Among 15 crystals of space group Cmmm that contain nickel, a crystal with a longitudinal speed of sound within 0.1 km/s of 4.7 km/s is sought. Each candidate is calculated in turn with MACE-MPA-0, using MACE. The following table lists the mean atomic mass of each candidate, which is already available.

| candidate | mean atomic mass (u) |
|---|---|
| InCo2Ni | 72.84 |
| In3Ni2Ag | 94.95 |
| Ni3IrSi8 | 49.41 |
| ScNi2Pt3 | 124.60 |
| LaCo4Ni | 72.22 |
| LaNi4Pd | 80.02 |
| Ni2PdPt | 104.72 |
| GdCo4Ni | 75.28 |
| MnNi5 | 58.07 |
| In3Ni2Au | 109.80 |
| ZrHfNi8As4 | 74.21 |
| ScNiPt4 | 147.33 |
| Al6NiPt2Ru3 | 76.16 |
| In3Ni2Cu | 87.57 |
| CoNi3 | 58.75 |

For crystals of space group Cmmm that contain nickel, earlier results indicate that the longitudinal speed of sound is mostly lower where the mean atomic mass is higher. The choice of candidates follows this.

The search begins with Ni3IrSi8. Its longitudinal speed of sound is 6.1 km/s. Being above the target, this calls for a higher mean atomic mass. In3Ni2Ag, at 94.95 u, gives 4.0 km/s. From a straight line through the two latest results, the target corresponds to a mean atomic mass of roughly 79.77 u. Among the remaining crystals, LaNi4Pd (80.02 u) is closest. Its result is 4.7 km/s. This result lies within the tolerance, so this crystal is the one looked for.